To identify which of 12 crystals of space group Pmm2 has a maximum zone-centre phonon frequency without LO shift of 145.3 cm⁻¹, within 10.0 cm⁻¹, candidates are calculated singly with PET-MAD-S 1.6 in UPET.

For every candidate, the mean atomic mass is known in advance, as listed here.

| candidate | mean atomic mass (u) |
|---|---|
| ZnPbSeS | 95.90 |
| Ag3Sb | 111.34 |
| MgPbSeS | 85.63 |
| CuAg5Bi2 | 127.61 |
| MgCdHg2Se4 | 106.72 |
| RbLaAl2Ge2 | 70.60 |
| GaSbAsP | 74.34 |
| GeSnTeSe | 99.48 |
| Al4As3P | 45.46 |
| CaCdAsI | 88.58 |
| BaCaAg2Si2 | 74.89 |
| Si3SnC4 | 31.38 |

Among crystals of space group Pmm2, those with a higher mean atomic mass have mostly had a lower maximum zone-centre phonon frequency without LO shift in earlier results, and the search uses this as a guide. The first candidate is MgPbSeS, with a calculated maximum zone-centre phonon frequency without LO shift of 313.4 cm⁻¹. Too high. Moving to a higher mean atomic mass, the next candidate is Ag3Sb (111.34 u), with a result of 140.2 cm⁻¹. The result agrees with the target of 145.3 cm⁻¹ within the tolerance. The search ends with this crystal.